Goal: a maximum zone-centre phonon frequency without LO shift of 787.42 cm⁻¹ for YNbO4 (P2/c), within 2.00 cm⁻¹, by tuning the biaxial strain in the (010) plane. Calculations: PBEsol in VASP 6.6.1. The settings open to me are -2, -1, 0, +1 and +2 %, and nothing else.

At 0 % the result is 794.73 cm⁻¹. The value is above the target. To find out which way to move, I ran -2 %, which gives 812.89 cm⁻¹.

The linear estimate from the last two runs is about +0.8 %. I used +1 %, the closest setting, and got 786.10 cm⁻¹. That meets the target: +1 % gives 786.10 cm⁻¹, after three runs in total.